**Target band gap of Al3InN4 (Cm): scan over strain along [001] under uniaxial stress**

We searched for the strain along [001] under uniaxial stress that brought the band gap of Al3InN4 (Cm) to 3.46 eV, within 0.01 eV, using HSE06@PBE calculations in GPAW. Before these calculations, the structures were relaxed with PBEsol. Only the settings -1, -0.5, 0, +0.5 and +1 % were accessible to the calculations.

The search began with a run at 0 % and a result of 3.48 eV. The value was above the target. Since a single run gave no direction, we tried +1 % next, which gave 3.43 eV. A linear estimate from the last two runs put the target at about +0.40 %, so we ran at +0.5 %, the closest setting available. It gave 3.46 eV. That result was close enough to 3.46 eV, so the search stopped after three runs.